At which pressure does the volume per atom of Ta2C (CdI2 type) reach 13.650 Å³, within 0.020 Å³? Calculations with PBE in Quantum ESPRESSO 7.5 answer this question. Calculations can only be run at 0, 3, 6 and 9 GPa.

The first run, at 0 GPa, gives 13.944 Å³. Because pressure lowers the volume per atom, a value that is too high calls for a move toward 3 GPa. The run there gives 13.788 Å³. The last two runs, joined by a straight line, point to about 5.7 GPa. Taking the nearest setting, 6 GPa, gives 13.640 Å³. With this, the search is complete after three runs.